# Tuning the mean nearest-neighbour distance of Lu2AlGaO6 (R3) by changing the share of Lu replaced by Sc

We searched for the share of Lu replaced by Sc at which Lu2AlGaO6 (R3) had a mean nearest-neighbour distance of 1.964 Å, allowing a deviation of 0.001 Å. All runs used SevenNet-0 in SevenNet. We could only run calculations at 0, 25, 50, 75 and 100 %, so we limited the search to these settings.

Our first run was at 25 %. It gave 1.972 Å. We were above the target and did not yet know the direction, so we tested 0 %. The result was 1.979 Å. Using a linear estimate from the last two runs, we expected the target at about 54 %. The run at 50 %, the nearest available setting, gave 1.964 Å. Since this was close enough to the target of 1.964 Å, no further runs were needed.